### The biaxial strain in the (001) plane required for a prescribed in-plane stress in ZrHf2NbN4 (P2/m)

Using SevenNet 0.13.0 at the SevenNet-0 level, I search for the biaxial strain in the (001) plane that brings the in-plane stress of ZrHf2NbN4 (P2/m) to −4.090 GPa, with a tolerance of 0.700 GPa. For this question I was limited to -2.4, -1.2, +1.2 and +2.4 %.

My first run, at +2.4 %, gives 5.821 GPa. At this point my result was too high. It is known that more stretching needs more tensile stress, so the next setting I chose was −1.2 %, and it yielded −3.655 GPa. This is close enough to −4.090 GPa to meet the tolerance, and I stopped there.